I search for the share of Si replaced by Ge at which the lattice parameter c of WSi2 (I4/mmm) comes to 8.08 Å, accepting a deviation of 0.02 Å. Each run is a BEEF-vdW calculation in VASP 6.6.1. I can only carry out calculations at 0, 25, 50, 75 and 100 % and at no other setting.

At 75 % I obtain 8.19 Å. This is too high, and one run does not tell me which way to go, so I try 100 %. It gives 8.30 Å. A linear estimate from the last two runs puts the target at about 50 %. I use the nearest setting, 50 %, and obtain 8.08 Å. With this I have met the target of 8.08 Å after three runs.